Which of the crystals that contain aluminium has the wanted effective electron mass

This search covers 12 crystals that contain aluminium. The target effective electron mass is 0.134 mₑ, with a tolerance of 0.010 mₑ. One candidate at a time is calculated with r2SCAN, using VASP 6.6.1.

The table below gives the band gap for each candidate. These values come from earlier calculations.

| candidate | structure | band gap (eV) |
|---|---|---|
| AlCdPS | R3m | 2.3 |
| AlGa2BP4 | Cm | 1.2 |
| AlInAs2 | P-4m2 | 1.2 |
| Al8Sb3As2P3 | Pm | 1.0 |
| AlAgTe2 | I-42d | 1.7 |
| Al3Sb2As | P3m1 | 0.8 |
| Al4CdO7 | C2/c | 3.8 |
| ZnAl4CdSe8 | C2 | 2.7 |
| AlIn3O6 | R-3 | 2.4 |
| MgZnAl4O8 | Cm | 4.1 |
| AlIn3Sb2P2 | Amm2 | 0.4 |
| ScAl2In3N6 | C2 | 2.2 |

Earlier results for crystals that contain aluminium show a pattern. Those with a larger band gap mostly have a larger effective electron mass. This guides our choice among them.

We start with AlInAs2. The calculation gives 0.086 mₑ.

The value lies below the target. So the next candidate should have a larger band gap. We take AlAgTe2, whose band gap is 1.7 eV. The result is 0.139 mₑ.

The result lies within the tolerance. So this is the crystal sought.